The bulk modulus of crystals that contain titanium: selecting a candidate with a desired value

To find a crystal with a bulk modulus of 239 GPa, within 6 GPa, among 12 crystals that contain titanium, the candidates are calculated successively with PET-OMat-S in UPET 0.3.1. The table below lists the formation energy of each candidate, taken from earlier calculations.

| candidate | formation energy (eV/atom) |
|---|---|
| Ti2TaNbB8 (Pmmm) | -0.883 |
| TiTaCN (Pmm2) | -0.759 |
| TiWSi2Ge2 (F222) | -0.273 |
| Zr2TiMoB8 (Pmmm) | -0.836 |
| TiAl2Co (R-3m) | -0.195 |
| HfTiVN3 (P3m1) | -1.517 |
| Zr3TiSi4Ge4 (C222) | -0.509 |
| TiZn2 (I4/mmm) | -0.187 |
| TiAl5Ir (P4/mmm) | -0.551 |
| TiCo6W (P4/mmm) | -0.181 |
| HfTi4CN4 (R3m) | -1.611 |
| Ti6PdPt (P4/mmm) | -0.393 |

Among crystals that contain titanium, a higher formation energy has in earlier results mostly gone together with a lower bulk modulus. The search draws on this tendency.

The first candidate is Zr2TiMoB8, for which the bulk modulus comes out as 249 GPa. The result lies above the target. A candidate with a higher formation energy is therefore selected, namely TiTaCN, at -0.759 eV/atom, and its calculation yields 244 GPa. This crystal thus satisfies the criterion, and the search ends here.